### Selection among crystals that contain tantalum of a crystal with a prescribed formation energy

A formation energy of -0.8156 eV/atom, within 0.0300 eV/atom, is to be found among 9 crystals that contain tantalum. Calculations with MACE-MPA-0 in MACE 0.3.16 are carried out for one candidate at a time. For each candidate, the mean nearest-neighbour distance has already been calculated. The values are given below.

| candidate | structure | mean nearest-neighbour distance (Å) |
|---|---|---|
| TaNb2CN2 | Immm | 2.1786 |
| TaVC2 | P2/m | 2.1083 |
| TaSi2 | I4/mmm | 2.6733 |
| Zr4TaC5 | I4/mmm | 2.2952 |
| TaNbGe2 | R-3m | 2.6124 |
| HfTaV2Si4 | Pmmm | 2.5423 |
| TaAlAgIr | F-43m | 2.7584 |
| Ti3TaZn2Si2 | Fmm2 | 2.7224 |
| TaMo2 | Cmcm | 2.7256 |

The choice is guided by a trend seen in earlier results for crystals that contain tantalum: among them, a larger mean nearest-neighbour distance mostly goes with a higher formation energy.

1. The search begins with TaSi2, and its formation energy is found to be -0.4001 eV/atom.
2. A crystal with a smaller mean nearest-neighbour distance is needed because the last value is too high. The choice falls on TaNb2CN2 (mean nearest-neighbour distance 2.1786 Å), which gives -0.8193 eV/atom.

The target of -0.8156 eV/atom is met within the tolerance, and the search among the crystals ends here.